Adjusting biaxial strain in the (001) plane to reach a target band gap for Al2GaInO6 (Cm)

The aim here is to find the biaxial strain in the (001) plane for which Al2GaInO6 (Cm) has a band gap of 2.163 eV, to within 0.010 eV. Calculations were carried out with VASP at the PBEsol level. Prior to these calculations, the geometries were optimised with PBE. Runs are available at -1, 0, +1 and +2 % and at no other settings.

We began at 0 %, which yields 2.077 eV. The result is under the target. A second calculation at +1 %, performed to find out which direction to follow, gives 1.982 eV. From the last two runs, a linear estimate puts the target at approximately −0.9 %. At −1 %, the closest available setting, the value is 2.166 eV. As this falls within the tolerance, the search stops, having taken three runs in total.